This search looks for the biaxial strain in the (0001) plane that brings the mean nearest-neighbour distance of Cd3HgSe2S2 (P3m1) to 2.5835 Å within 0.0020 Å. All runs use PBEsol in VASP. Runs are possible at -1, 0, +1 and +2 % only, so the answer has to be one of these settings.

A first run is made at +1 % and gives 2.5790 Å. It is known that stretching a crystal usually moves its atoms apart. With the current value too low, this points to +2 %, and the result there is 2.5869 Å. The search ends without a match. Settings +1 % and +2 % are neighbours and their results bracket 2.5835 Å, yet both fall outside the tolerance. Of the two, +2 % comes closest at 2.5869 Å. Linear interpolation puts the target at about +1.6 %.